Find which of 11 crystals of two elements has a minimum direct gap within 0.100 eV of 1.100 eV. Each candidate is calculated in turn, using HSE06 in VASP. Before these calculations, the structures were relaxed with r2SCAN.

The table gives the known mean atomic mass of each candidate.

| candidate | structure | mean atomic mass (u) |
|---|---|---|
| IrSb3 | Im-3 | 139 |
| ZnO | rock salt | 41 |
| ZnS | P3m1 | 49 |
| CuP2 | P2_1/c | 42 |
| GaP | R-3m | 50 |
| GeC | wurtzite | 42 |
| SiSe2 | P3_221 | 62 |
| B4C | R-3m | 11 |
| SnO2 | P6_222 | 50 |
| GaAs | wurtzite | 72 |
| CrSi2 | P6_422 | 36 |

We are guided by earlier results for crystals of two elements: where the mean atomic mass is higher, the minimum direct gap is mostly smaller.

We begin with GeC, which gives 3.997 eV. Too high, so IrSb3 is tried next, with its higher mean atomic mass of 139 u. Result: 0.697 eV. Below target, so the next candidate has a lower mean atomic mass. This is GaAs, at 72 u, giving 1.379 eV. Conclusion: the search, which took three runs, did not turn up a suitable crystal. By the guiding rule and the values obtained, the mean atomic mass ought to lie between 72 u and 139 u. No untried candidate is in that range. The result nearest to it came from GaAs, at 1.379 eV.